Using MACE-MPA-0 in MACE, I looked for the share of Li replaced by Na that brings the mean nearest-neighbour distance of Li2O (antifluorite) to 2.158 Å, to within 0.020 Å. I should say that runs are possible at 0, 37.5, 62.5, 75 and 100 % and at nothing in between.

The first run was at 75 %, with a result of 2.350 Å. That is too high, and from one run alone it isn't clear which way to go, so the second run was at 37.5 %. It gave 2.161 Å. This result is close enough to 2.158 Å, so no further runs are needed. The search took two runs in total.